The question is which of 11 crystals that contain germanium reaches an effective electron mass of 0.410 mₑ, within 0.040 mₑ. Each candidate is calculated in turn, with LDA in VASP. Table: band gap for each candidate, from earlier calculations.

```json
[
  {"candidate": "Si3Ge3N8", "structure": "R3", "band gap (eV)": 3.26},
  {"candidate": "Mg2TiGeO6", "structure": "R3", "band gap (eV)": 3.28},
  {"candidate": "HfGeO4", "structure": "I-4m2", "band gap (eV)": 3.23},
  {"candidate": "GeSeS", "structure": "P1", "band gap (eV)": 1.31},
  {"candidate": "ZrSi2GeN4O2", "structure": "P1", "band gap (eV)": 3.33},
  {"candidate": "Si9Ge3N16", "structure": "P1", "band gap (eV)": 4.07},
  {"candidate": "ZrGeO4", "structure": "R-3m", "band gap (eV)": 1.79},
  {"candidate": "ScTaGe2O6", "structure": "Fm-3m", "band gap (eV)": 1.68},
  {"candidate": "ZrGe5N8", "structure": "R-3m", "band gap (eV)": 0.98},
  {"candidate": "SiGePb2O8", "structure": "Pm", "band gap (eV)": 0.33},
  {"candidate": "SiGe2SnO8", "structure": "C2/m", "band gap (eV)": 2.20}
]
```

The choice uses a trend seen before in crystals that contain germanium. Crystals of this kind with a larger band gap mostly have a larger effective electron mass.

The search starts with Mg2TiGeO6. Result: 1.374 mₑ. The last result is too high, so the search moves to a smaller band gap. SiGePb2O8 (0.33 eV) gives 0.323 mₑ. A linear estimate places the target near a band gap of 0.57 eV. The next candidate is ZrGe5N8 (0.98 eV), the closest of those remaining, with a result of 0.225 mₑ. The result for ZrGe5N8 moved away from the target. This goes against the rule of thumb. So the band gap is not all that counts. The search goes on. As the value falls short of the target, the next candidate is chosen with a larger band gap. This is GeSeS (1.31 eV), which yields 0.440 mₑ. It meets the target of 0.410 mₑ within the tolerance. The search stops after four runs.